We want the pressure at which Si2GeN4 (Pm) has a volume per atom of 10.98 Å³, with a tolerance of 0.01 Å³. Each run is a PBEsol calculation in VASP. Only the following settings can be used in a run: 0, 1.5, 3, 4.5 and 6 GPa.

Starting at 0 GPa, the calculation gives 11.08 Å³.

The next run uses 3 GPa and gives 10.94 Å³. This choice follows from two facts: the value so far is too high, and pressure lowers the volume per atom.

The linear estimate from the last two runs is about 2.1 GPa. At 1.5 GPa, the nearest available setting, the result is 11.01 Å³.

The target of 10.98 Å³ lies between the results of 1.5 GPa and 3 GPa. These two settings are neighbours, so there is nothing left to try between them, and neither result is within the tolerance. The closer result belongs to 1.5 GPa, at 11.01 Å³. By linear interpolation, the target would be reached at about 2.1 GPa.